We determine, with HSE06@PBE in GPAW 26.7.0, the pressure at which AlAs (zinc blende) attains a minimum direct gap of 2.783 eV to within 0.040 eV. Geometries come from an earlier relaxation with PBEsol. Calculations are available only at 0, 2, 4 and 8 GPa.

The run at 4 GPa returns 3.252 eV.

Since the result is too high and a single run fixes no direction, 0 GPa is tried next and gives 2.807 eV.

With this result within tolerance, the search for 2.783 eV ends.